Among 14 crystals that contain scandium, we looked for a crystal whose longitudinal speed of sound came to 7.543 km/s, to within 0.100 km/s, running MACE-MPA-0 in MACE 0.3.16 for one candidate at a time. Earlier calculations had already given us the volume per atom of all the candidates. They are listed here.

```
candidate  structure  volume per atom (Å³)
ScNb2InO8         P2                12.347
ScTaGa2         Pmmm                17.252
Y3Sc2GaN6       C2/m                12.969
Sc2InCo       P4/mmm                18.913
ScAl2BiO6      P-3m1                11.777
Sc3In2N5        Immm                12.039
ScIn2BiO6      P-3m1                14.470
LuSc3AlN5        R3m                11.267
YSc4InN6          Pm                12.276
LaScB2O6         R-3                12.047
ScIn3O6           Cm                13.373
ScGaN2        P4/mmm                10.818
YScSi2O7        C2/m                12.563
YScTaNbO8         P2                12.632
```

Among crystals that contain scandium, earlier results showed a larger volume per atom mostly going with a lower longitudinal speed of sound, and that guided which candidate we picked. The first candidate was ScTaGa2, and its longitudinal speed of sound came out as 4.793 km/s. That was too low, so the next crystal had a smaller volume per atom. It was LaScB2O6, with 12.047 Å³, and it gave 6.768 km/s. With the result below the target, we chose ScGaN2, which had a smaller volume per atom at 10.818 Å³, and got 7.875 km/s. Joining the last two results with a straight line, we put the target at a volume per atom of roughly 11.187 Å³. We took LuSc3AlN5, the closest one left at 11.267 Å³, and got 8.151 km/s. For LuSc3AlN5 the value went the wrong way, which showed that volume per atom did not tell the whole story. The search continued. To bring the value down, the next pick had a larger volume per atom. It was Sc3In2N5, whose volume per atom was 12.039 Å³, and the result was 7.501 km/s. That matched 7.543 km/s, which made this the crystal we had been after.